This memo tracks a search through 12 antimony-doped crystals for a substitution energy of 1.144 eV, within 0.060 eV. Each candidate is run separately with rVV10 in the unnamed plane-wave code. Earlier calculations give the following change in volume per atom for each candidate.

```
candidate   crystal structure                      defect  change in volume (%)
WMoTe2S2                   Cm  Sb-doped, cell of 36 atoms                 2.642
ZrWTe2S2                P-6m2  Sb-doped, cell of 24 atoms                -0.564
VSe2                CdI2 type  Sb-doped, cell of 27 atoms                 0.466
MgGe2Br6                P-3m1  Sb-doped, cell of 36 atoms                 1.565
WMo3Te8                 P-6m2  Sb-doped, cell of 36 atoms                -0.676
Pt5Te2Se8                C2/m  Sb-doped, cell of 30 atoms                 0.750
HfWTe2S2                 P3m1  Sb-doped, cell of 24 atoms                 0.251
TaSe2                     R3m  Sb-doped, cell of 24 atoms                 0.927
Hf2TiTaSe8               C2/m  Sb-doped, cell of 36 atoms                 0.784
PbO                    P6_3mc  Sb-doped, cell of 32 atoms                -1.042
WMoTeSe3                   Cm  Sb-doped, cell of 24 atoms                 1.013
TaNbPdSe6                  Cm  Sb-doped, cell of 45 atoms                 0.393
```

For antimony-doped crystals, earlier results point to a trend: the change in volume per atom and the substitution energy mostly rise together. So a larger change in volume per atom suggests a higher substitution energy, and we pick accordingly. We start with Sb-doped HfWTe2S2. Its substitution energy is 0.824 eV. Since the value is too low, we try Sb-doped VSe2, which has a larger change in volume per atom of 0.466 %. Result: 1.148 eV. The search is done, since this crystal is the match. Total: two runs.